**Finding the strain along [001] under uniaxial stress at which YNi2B2C (I4/mmm) reaches a target volume per atom**

Here the strain along [001] under uniaxial stress is varied until the volume per atom of YNi2B2C (I4/mmm) comes to 10.583 Å³, allowing 0.005 Å³ either way. Each run is a PBEsol calculation in SIESTA 5.4.2. Of all the settings one might want, only -3, -2, -1 and 0 % can actually be computed.

A first run at −3 % comes out at 10.477 Å³. The value so far is too low. Since stretching a crystal usually gives it more volume, the next setting to try is −2 %, which gives 10.511 Å³. Fitting a straight line to the last two runs gives roughly +0.1 %. Taking the nearest available setting, 0 %, the result is 10.581 Å³. This result is close enough to 10.583 Å³, and the search ends after three runs.